Which of 13 crystals that contain platinum reaches a volume per atom of 15.630 Å³, within 0.200 Å³? To answer this, the volume per atom is computed with MACE-MPA-0 in MACE for one candidate at a time.

For all candidates the mean atomic mass is known in advance, as the following table shows.

```
candidate     structure  mean atomic mass (u)
Pt3Rh            P4/mmm                 172.0
PtIr              P-3m1                 193.7
NiPdPt2Si4           Pm                  83.5
Ni2PtSi6         I4/mmm                  53.4
Fe3NiPt            P4mm                  84.3
Y2Fe2Ni6CuPt      P-6m2                  75.0
NbCoPtSi2         I-4m2                  80.6
Zn3Pt             P-6m2                  97.8
Pt2SiGe            P4mm                 122.7
CoPt5Si5Ge           Pm                 103.9
Sr2CdPt2           Immm                 135.6
Ti4NiPt3Ge4         R3m                  93.8
CoNiPt             P3m1                 104.2
```

For crystals that contain platinum, a higher mean atomic mass has mostly been found together with a larger volume per atom in earlier results. The search uses this to decide which candidate to calculate next.

The search starts with NiPdPt2Si4, and the calculation gives 14.360 Å³.

Since the result lies below the target, a crystal with a higher mean atomic mass is taken next: Zn3Pt, at 97.8 u, which gives 14.938 Å³.

A straight line through the last two results puts the target at a mean atomic mass of about 114.9 u. Of the remaining candidates, Pt2SiGe comes closest with 122.7 u, and it gives 15.299 Å³.

From the last two points, a linear estimate suggests a mean atomic mass of roughly 145.5 u. The candidate nearest to this is Sr2CdPt2, with 135.6 u, and its result is 25.452 Å³.

No crystal found in the search reaches 15.630 Å³, and the workflow therefore closes after four runs. Following the rule used to choose candidates, and in light of the values already computed, the mean atomic mass of the wanted crystal is expected to lie between 122.7 u and 135.6 u. None of the untried candidates does, so the search ends with Pt2SiGe's 15.299 Å³ as the closest result.